## Tuning the maximum zone-centre phonon frequency without LO shift of GaInN2 (P-4m2) by biaxial strain in the (001) plane

This search finds the biaxial strain in the (001) plane that brings the maximum zone-centre phonon frequency without LO shift of GaInN2 (P-4m2) to 597.95 cm⁻¹, with a tolerance of 1.00 cm⁻¹. All runs were done with SevenNet-0 in SevenNet. For this question, the choice is limited to -3, -2, -1 and 0 %, since those are the only settings at which runs are possible.

Starting at −3 %, we obtain 614.60 cm⁻¹.

Starting from an extreme setting, the first result was too high. Settings on that side are exhausted by definition, so we move inward to −2 %. The result there is 606.71 cm⁻¹.

Fitting a straight line to the last two runs gives about −0.9 %. The nearest available setting, −1 %, yields 598.27 cm⁻¹.

This falls inside the tolerance, so no further runs are needed. In total the search took three runs.